Calculations with PBEsol in VASP 6.6.1 determine the biaxial strain in the (001) plane that brings the mean nearest-neighbour distance of TaNb7C4N4 (C2) to 2.2130 Å within 0.0007 Å. Of all settings, only 0, +0.8, +1.6 and +2.4 % can be used for runs.

At 0 %: 2.2200 Å. The first run used the extreme setting, and its value was too high, so only settings on one side remain. Next is +1.6 %, giving 2.2128 Å.

The search is complete after two runs, as this result lies within tolerance. The setting for exactly 2.2130 Å, interpolated between runs, is about +1.556 %.